The question here is what share of Rb replaced by Cs brings the volume per atom of Rb2PdC2 (P-3m1) to 26.396 Å³, to within 0.100 Å³. Calculations with PET-OMAD-S in UPET 0.3.1 answer it. The runs are limited to the following settings: 0, 25, 50, 75 and 100 %.

Starting point 75 %, result 27.624 Å³. Above target. To see which way to go, the next run is at 50 %, with 27.038 Å³. A straight line through the last two runs reaches the target at about 23 %. The nearest available setting is 25 %, which gives 26.397 Å³. That is within the tolerance, so the search stops here.

Below is the full list of runs, in the order I made them.

```
share replaced (%)  volume per atom (Å³)
75                                27.624
50                                27.038
25                                26.397
```